### Screening of crystals of space group I4mm for a chosen maximum zone-centre phonon frequency without LO shift

Among 12 crystals of space group I4mm, one with a maximum zone-centre phonon frequency without LO shift of 989.27 cm⁻¹, within 30.00 cm⁻¹, was sought by calculating candidates in sequence with VASP and PBE. The table below lists the mean nearest-neighbour distance of each candidate, taken from earlier calculations.

| candidate | mean nearest-neighbour distance (Å) |
|---|---|
| HfWO5 | 1.879 |
| LaAl3Cu | 2.609 |
| ZrTiGe2O6 | 1.961 |
| YMgGaO4 | 1.945 |
| YScGaN3 | 2.150 |
| BaLaGaO4 | 2.182 |
| WSnO5 | 1.872 |
| Sr2CaTi2O7 | 2.096 |
| Sn2Pb3Te3Se2 | 3.033 |
| LaAl3Ag | 2.715 |
| LaAl3Au | 2.688 |
| BaSrTi2O6 | 2.081 |

The choice was guided by earlier results for crystals of space group I4mm, in which a larger mean nearest-neighbour distance mostly came with a lower maximum zone-centre phonon frequency without LO shift.

I began with Sr2CaTi2O7, which gave 685.61 cm⁻¹.

The value was too low. WSnO5 has a smaller mean nearest-neighbour distance (1.872 Å) and gave 990.69 cm⁻¹.

That places the crystal within the tolerance, and the search among the candidates ended there.